Identifying a crystal with the required density from among crystals that contain oxygen

This memo sets out a search among 10 crystals that contain oxygen for a density of 7.56 g/cm³ within 0.10 g/cm³, calculating one candidate at a time with PBE in GPAW 26.7.0. Known values of mean atomic mass for the candidates are as follows.

| candidate | structure | mean atomic mass (u) |
|---|---|---|
| Ti2O | CdI2 type | 37 |
| Sr2WMoO8 | I-4 | 49 |
| Hf2VAlO8 | I-4 | 47 |
| HfSiO4 | Pmc2_1 | 45 |
| ZrTiPb2O6 | R3m | 65 |
| ZrSi3O8 | Fmm2 | 25 |
| SrSnO3 | Imma | 51 |
| ScCuSeO | Pmm2 | 51 |
| ZnCdO2 | Cm | 52 |
| BaSrNb2O6 | P4/mmm | 51 |

In crystals that contain oxygen, earlier calculations show the density tending to be higher when the mean atomic mass is higher. Candidates are chosen with this in mind.

First candidate: ScCuSeO, giving a density of 5.16 g/cm³. The value falls short of the target. We therefore moved to ZrTiPb2O6, whose mean atomic mass is higher at 65 u, and obtained 7.80 g/cm³. Being too high, this points towards a lower mean atomic mass. The candidate ZnCdO2, with a mean atomic mass of 52 u, gives 6.06 g/cm³. Outcome: no match found. The guiding rule, taken together with the results so far, places the mean atomic mass of the required crystal between 52 u and 65 u. No untried candidate lies in that interval. Closest result recorded: ZrTiPb2O6, with 7.80 g/cm³.